**Finding the biaxial strain in the (100) plane that gives GaFe2O4 (Imma) a chosen strain normal to the plane**

This search uses PBEsol in VASP to find the biaxial strain in the (100) plane at which GaFe2O4 (Imma) reaches a strain normal to the plane of 0.588 % within 0.100 %. Keep in mind that the search is limited to the settings -1, -0.5, +0.5 and +1 %, because runs can only be carried out at these.

At +1 %, the starting point, the calculation yields -1.102 %.

The result so far is too low. Since a crystal that is stretched in a plane usually gets thinner across it, the next setting should lie on the side that corrects this, so we ran +0.5 %, which gave -0.552 %.

Assuming the result changes linearly through the last two runs, the target lies at about -0.54 %. Using the nearest possible setting, -0.5 %, we obtain 0.579 %.

This result meets the target within the tolerance, so we stopped the search at this point.